Suppose we want the c-axis Drude plasma energy of CuPt (R-3m) to be 4.81 eV, give or take 0.02 eV. What biaxial strain in the (0001) plane is needed? Calculations with PBEsol, using the unnamed plane-wave code, will tell us. Runs are possible at 0, +1, +2 and +3 %, and at no other settings in between or beyond these.

A first run at 0 % returns 4.99 eV. Our first run sat at one end of the range of settings, and the value it gave was too high. The only way forward is towards the other end, so we try +2 % next and obtain 4.62 eV.

The last two runs define a straight line, which crosses the target near +1.0 %. The closest setting on offer is +1 %. It gives 4.80 eV. The result is close enough to the target value of 4.81 eV, so no further runs are needed.